Finding the biaxial strain in the (100) plane that gives CuBSe2 (I-42d) the wanted maximum zone-centre phonon frequency without LO shift

At what biaxial strain in the (100) plane does CuBSe2 (I-42d) reach a maximum zone-centre phonon frequency without LO shift of 591.0 cm⁻¹, within 2.0 cm⁻¹? To find out, I run calculations with r2SCAN in the unnamed plane-wave code. The calculations can be set up at -4.5, -3, -1.5 and 0 %, and at no other settings.

The first run, at 0 %, gives 578.6 cm⁻¹. The starting point was the extreme setting, and the value it produced was too low. Because no setting lies further out, the remaining candidates are all on one side. Running −1.5 % gives 591.8 cm⁻¹. The target of 591.0 cm⁻¹ is now met within the tolerance, so the search ends after two runs. An interpolation between runs gives about −1.41 % for exactly 591.0 cm⁻¹.